Using PBE+D2 in ABINIT, the band gap is calculated for candidates from 11 crystals that contain gallium in turn until one lies within 0.100 eV of 4.005 eV. All structures had previously been relaxed with PBEsol.

The following table gives the known mean atomic mass of each candidate.

```
candidate      structure  mean atomic mass (u)
GaAlAs2              R3m                 61.64
Al2Ga3As3P2           Cm                 54.98
AlGaO3               R3c                 28.94
GaAlSb2              R3m                 85.06
AlGaO3                Cm                 28.94
Ga2SeS2               Cc                 56.51
Al2GaIn2As3P2         Pm                 64.00
Al2GaInO6             R3                 33.45
Ga2TeSeS              Cc                 75.62
YGa2InO6              R3                 43.92
AlGa2N3           P6_3mc                 34.74
```

The candidates are crystals that contain gallium. For such crystals that contain gallium, earlier results link a higher mean atomic mass with a smaller band gap in most cases. The choice relies on this link.

The search starts with AlGa2N3, which gives 2.567 eV. Below target. Next is AlGaO3 (R3c), chosen for its lower mean atomic mass (28.94 u), with the result 3.983 eV. The value falls inside the tolerance. This is the crystal the search was for.